### Search of films that contain platinum for a wanted density of states near the Fermi level

To find a crystal among 10 films that contain platinum with a density of states near the Fermi level of 0.426 states/eV per atom (within 0.020 states/eV per atom), I calculated candidates one at a time using r2SCAN in VASP 6.6.1. From earlier calculations, the mean nearest-neighbour distance of each candidate is already known:

| candidate | crystal structure | film | mean nearest-neighbour distance (Å) |
|---|---|---|---|
| CuPt(100) | C2/m | 10.6 Å | 2.56 |
| HgPt3(111) | Cu3Au type | 11.5 Å | 2.81 |
| CoPtO2(11-20) | R-3m | 8.4 Å | 1.91 |
| Cu5Pt(001) | P2/m | 6.2 Å | 2.54 |
| Pt2Si(10-10) | P-62m | 5.6 Å | 2.37 |
| Cu3Pt(311) | Cu3Au type | 6.6 Å | 2.51 |
| NiPtGe2(100) | Pmn2_1 | 5.4 Å | 2.37 |
| PtSn(10-10) | NiAs type | 14.3 Å | 2.71 |
| Al2Pt(110) | antifluorite | 10.4 Å | 2.51 |
| BaPtGe(001) | P2_13 | 10.1 Å | 2.64 |

Among films that contain platinum, a larger mean nearest-neighbour distance mostly goes with a higher density of states near the Fermi level, at least in earlier results. That is a useful guide here.

First up is CuPt(100), which gives 0.789 states/eV per atom.

To bring the value down, CoPtO2(11-20) is next, as its mean nearest-neighbour distance is smaller (1.91 Å). The result is 0.350 states/eV per atom.

To bring the value up, Pt2Si(10-10) is next, as its mean nearest-neighbour distance is larger (2.37 Å). The result is 0.377 states/eV per atom.

That is too low, so a crystal with a larger mean nearest-neighbour distance comes next: Al2Pt(110), whose mean nearest-neighbour distance is 2.51 Å. It gives 0.422 states/eV per atom.

With that, the search is over, since this crystal meets the target within tolerance.